Selection from crystals that contain zirconium by formation energy

The formation energy is to be calculated, candidate by candidate, for 11 crystals that contain zirconium until one matches -2.4683 eV/atom within 0.0900 eV/atom. All runs use PBE in VASP.

Previous calculations provide the following values of mean nearest-neighbour distance for the candidates:

| candidate | mean nearest-neighbour distance (Å) |
|---|---|
| ZrHfMn2Si2 (P-62m) | 2.545 |
| Zr3Ti2Pb5O15 (R3m) | 2.076 |
| ZrVN2 (P4/mmm) | 2.209 |
| ZrHfAl4C5 (R3m) | 2.092 |
| ZrGeO4 (Cmmm) | 1.964 |
| ZrHf (Cmmm) | 3.098 |
| ZrHfNb2MoN5 (Imm2) | 2.191 |
| Sc2ZrRu3P3 (Amm2) | 2.537 |
| ZrTaC2 (Pmm2) | 2.281 |
| Zr3RuN4 (I4/mmm) | 2.224 |
| Ba3SrZr4O12 (Pm) | 2.245 |

The choice of the next candidate follows a trend seen in earlier results for crystals that contain zirconium: a larger mean nearest-neighbour distance mostly accompanies a higher formation energy.

The search begins with ZrHfNb2MoN5. Its calculated formation energy is -1.1466 eV/atom. Since the value lies above the target, we choose Zr3Ti2Pb5O15, a crystal with a smaller mean nearest-neighbour distance (2.076 Å). It returns -2.4215 eV/atom. After two runs, this crystal is identified as the one sought.